Our aim is to find the biaxial strain in the (001) plane at which Hf2VAlO8 (I-4) has a minimum direct gap of 1.64 eV, within 0.01 eV. To this end we carry out a series of PBE calculations in CP2K. In answering this, we are restricted to the settings at which a run can be made, namely 0, +1.2, +2.4 and +3.6 %.

The first run, at 0 %, gives 1.78 eV. The first run was made at one end of the range of settings, and its value came out too high. Only settings on one side of it are left to try, so we turn next to +2.4 %, which gives 1.69 eV. By a linear estimate from the last two runs, the target should lie at about +3.7 %. The run at +3.6 %, the nearest setting available, gives 1.63 eV. Since this is within the tolerance of the target, the search ends at this point.